## Crystals that contain scandium: screening for a target effective hole mass

Of 13 crystals that contain scandium, the one whose effective hole mass equals 2.61 mₑ to within 0.09 mₑ is to be identified. Calculations are done singly, with r2SCAN using VASP. The table below lists the minimum direct gap of the candidates, taken from previous calculations.

```json
[
  {"candidate": "Y3Sc2InN6", "structure": "P3m1", "minimum direct gap (eV)": 1.41},
  {"candidate": "LiScPb2O6", "structure": "P-31m", "minimum direct gap (eV)": 2.05},
  {"candidate": "ScAlIn2N4", "structure": "P2/m", "minimum direct gap (eV)": 1.92},
  {"candidate": "Sc3InN4", "structure": "C2/c", "minimum direct gap (eV)": 1.52},
  {"candidate": "ScPO4", "structure": "I4_1/amd", "minimum direct gap (eV)": 5.44},
  {"candidate": "MgSc2O4", "structure": "I4/mmm", "minimum direct gap (eV)": 3.50},
  {"candidate": "YScGaN3", "structure": "P3m1", "minimum direct gap (eV)": 2.23},
  {"candidate": "YSc4AlN6", "structure": "P2/m", "minimum direct gap (eV)": 0.56},
  {"candidate": "Sc2Ge2Te4S", "structure": "Cm", "minimum direct gap (eV)": 1.28},
  {"candidate": "LuScSi2O7", "structure": "C2", "minimum direct gap (eV)": 5.36},
  {"candidate": "Sc6GaInN8", "structure": "C2", "minimum direct gap (eV)": 1.36},
  {"candidate": "Sc2AlInN4", "structure": "Cmmm", "minimum direct gap (eV)": 1.34},
  {"candidate": "YSc3In4N8", "structure": "P3m1", "minimum direct gap (eV)": 1.33}
]
```

The choice is guided by a trend seen in earlier results for crystals that contain scandium: where the minimum direct gap is larger, the effective hole mass is mostly larger as well.

1. For Sc2Ge2Te4S, the first candidate, the calculation gave 0.26 mₑ.
2. As the value is too low, the search moved to a larger minimum direct gap, choosing LuScSi2O7 (5.36 eV). The calculation gave 2.97 mₑ.
3. The result exceeds the target. The next candidate is therefore MgSc2O4, whose minimum direct gap is smaller at 3.50 eV. Its result was 1.08 mₑ.

After three runs, no crystal meeting the condition has been found. The results and the search rule together place the minimum direct gap of the wanted crystal between 3.50 eV and 5.36 eV, a range that no remaining candidate occupies. Nearest to the target of 2.61 mₑ was LuScSi2O7, with 2.97 mₑ.